**Search among crystals with the zinc-blende structure for a given bulk modulus**

Goal: a bulk modulus of 52 GPa, within 1 GPa, among 8 crystals with the zinc-blende structure. One candidate per run, calculated with TPSS in VASP. Earlier calculations give the volume per atom of each candidate:

```
candidate  volume per atom (Å³)
CdSe                       29.8
GaAs                       23.3
AlN                        10.6
AlAs                       23.2
AlP                        20.7
InAs                       29.3
GaP                        20.6
InP                        26.3
```

For crystals with the zinc-blende structure, the bulk modulus is mostly lower where the volume per atom is larger, according to earlier results. The next candidate is chosen on this basis.

Starting with AlAs, the result is 71 GPa. Since the value is too high, the next candidate is InP, whose volume per atom is larger (26.3 Å³). Result: 60 GPa. The last two results give a linear estimate of about 28.6 Å³ for the volume per atom, so InAs, at 29.3 Å³, is next. It gives 50 GPa. After three runs, the search stops with no crystal found. The results and the guiding rule place the required volume per atom between 26.3 Å³ and 29.3 Å³. None of the remaining candidates lies there, and the nearest value obtained is 50 GPa, for InAs.